**Search among crystals of space group P3m1 for a crystal with a set minimum optical phonon frequency**

Among 11 crystals of space group P3m1, a crystal with a minimum optical phonon frequency of 216.18 cm⁻¹, within 7.00 cm⁻¹, is sought. Candidates are calculated one after the other with PBE in CP2K 2026.2.

For each candidate, the bulk modulus has been determined in earlier calculations. These values are collected in the table below.

```
candidate,bulk modulus (GPa)
Sn2PbC3,103.0
InBPN,123.8
CuAuSnBi,73.2
NbCrCN,315.8
CaLiGaAs2,43.7
GaBP2,103.2
GaAlN2,181.5
AlIn2SbAs2,47.5
Ge3C,84.8
ZnCd2S3,56.5
GaB2PN2,194.5
```

In choosing candidates, use is made of earlier results for crystals of space group P3m1, in which a higher minimum optical phonon frequency was mostly found where the bulk modulus was higher.

A first calculation was made for ZnCd2S3, giving 40.25 cm⁻¹. To bring the result up, a candidate with a higher bulk modulus is needed. The next calculation is for GaB2PN2, with a bulk modulus of 194.5 GPa, and gives 212.70 cm⁻¹. The result matches the target, 216.18 cm⁻¹, and this crystal is accepted. The search is completed after two runs.